Finding the strain along [001] under uniaxial stress that gives TiSiGeO6 (P2) a chosen volume per atom

The task is to find the strain along [001] under uniaxial stress at which the volume per atom of TiSiGeO6 (P2) reaches 16.875 Å³, within 0.009 Å³. We answer this with PBEsol calculations in CP2K 2026.2. Runs are limited to -3.6, -2.4, -1.2 and 0 %, and no other setting can be chosen.

At −3.6 %, the first calculation gives 16.685 Å³. The next run uses −1.2 %. It was chosen because the value so far is too low and because stretching a crystal usually gives it more volume. The result is 16.815 Å³. A linear estimate based on the last two runs points to about −0.1 %. At 0 %, the closest setting available, we obtain 16.870 Å³. That is close enough to 16.875 Å³ to fall within the tolerance, and the search stops after three runs.